The question is: what pressure brings the lattice parameter a of Ni2PtSi2Ge (Pmm2) to 3.16 Å, to within 0.01 Å? The calculations use PBEsol in VASP. Only the following settings can be used in a run: 0, 4, 8 and 16 GPa.

Run 1 is at 0 GPa and gives 3.22 Å. The next run uses 4 GPa and gives 3.19 Å. This choice follows from two facts: the value so far is too high, and pressure usually shortens the lattice parameters.

The linear estimate from the last two runs is about 8.0 GPa. At 8 GPa, the nearest available setting, the result is 3.16 Å. The value is close enough to the target of 3.16 Å, so no further run is needed.

The table below lists all runs described above, in the order in which they were made.

| pressure (GPa) | a (Å) |
|---|---|
| 0 | 3.22 |
| 4 | 3.19 |
| 8 | 3.16 |